Goal: find the biaxial strain in the (0001) plane at which the in-plane stress of ScAlGaInO6 (R3) reaches 10.7 GPa, within 1.0 GPa. Calculated with PBEsol in VASP 6.6.1. We can compute at -3, -1.5, +1.5 and +3 % and at no other settings.

At -3 % the value is -13.0 GPa. -1.5 % is next, because more stretching needs more tensile stress and the value so far is too low. It gives -6.3 GPa. A line through the last two points hits the target near +2.3 %. Closest option is +3 %. Got 11.2 GPa. That is within the tolerance. We stop here.